## Search among crystals that contain beryllium for a given band gap

Which of these 17 crystals that contain beryllium reaches a band gap of 8.54 eV within 0.30 eV? Running them in turn with G0W0@PBE in VASP 6.6.1. Geometry came from an earlier relaxation with PBE, not with the method used here.

Table of candidates with their known mean atomic mass:

```
candidate          mean atomic mass (u)
CsBe2BO3F2 (R32)                     28
BeCd2SeS2 (P3m1)                     63
ZnBeS2 (P3m1)                        35
BeO (P4_2/mnm)                       13
Sc2BeP2Te (P-6m2)                    48
BeBr2 (P3_121)                       56
NaBe2BO3F2 (R32)                     15
BeCdSeS (P3m1)                       58
BeSe (P4_2/mnm)                      44
Zn2Be2SeS3 (P3m1)                    40
BeF2 (P3_121)                        16
BeGeAs2 (I-42d)                      58
Y3BePS4 (P-43m)                      48
KBe2BO3F2 (R32)                      17
LiBeAs (P6_3/mmc)                    30
MgBe3O4 (P3m1)                       14
Sc2BeP2S (P-6m2)                     32
```

We pick using a trend seen before in crystals that contain beryllium. Those with a higher mean atomic mass mostly have a smaller band gap. The trend is not assumed beyond crystals that contain beryllium. First candidate: BeO. Band gap: 9.81 eV. The value is too high. With a higher mean atomic mass of 17 u, KBe2BO3F2 is next and gives 9.03 eV. Over target, so higher mean atomic mass next. Candidate CsBe2BO3F2, mean atomic mass 28 u. Result: 8.70 eV. So this crystal meets the target of 8.54 eV. Search finished after three runs.